# Finding a crystal with a given maximum zone-centre phonon frequency without LO shift among crystals of two elements

We have 11 crystals of two elements and want the one with a maximum zone-centre phonon frequency without LO shift of 291.19 cm⁻¹, allowing 4.00 cm⁻¹. The maximum zone-centre phonon frequency without LO shift is calculated with EAM in LAMMPS for one candidate at a time. Earlier calculations give the volume per atom of each candidate, listed in the table below.

| candidate | structure | volume per atom (Å³) |
|---|---|---|
| AgW4 | Fmmm | 16.4 |
| TaMo2 | Cmcm | 16.3 |
| TiMo2 | I4/mmm | 16.1 |
| Co3Au5 | P4mm | 14.7 |
| Ta5Mo | Cmmm | 17.6 |
| PdPt4 | C2/m | 14.9 |
| Pd5Mo | P-62m | 15.4 |
| Ni2Pd | I4/mmm | 12.4 |
| Co3Cu | C2/m | 11.3 |
| Fe4Pt | I4/mmm | 11.7 |
| Co3Cu5 | P-6m2 | 12.8 |

Earlier results for crystals of two elements show that those with a larger volume per atom mostly have a lower maximum zone-centre phonon frequency without LO shift. We use this to guide the choice.

Our first run is for AgW4, which gives 226.63 cm⁻¹. That is too low, so the next candidate should have a smaller volume per atom: Co3Cu5, with 12.8 Å³. It gives 289.78 cm⁻¹. That meets the target of 291.19 cm⁻¹ within the tolerance, so this is the crystal we wanted.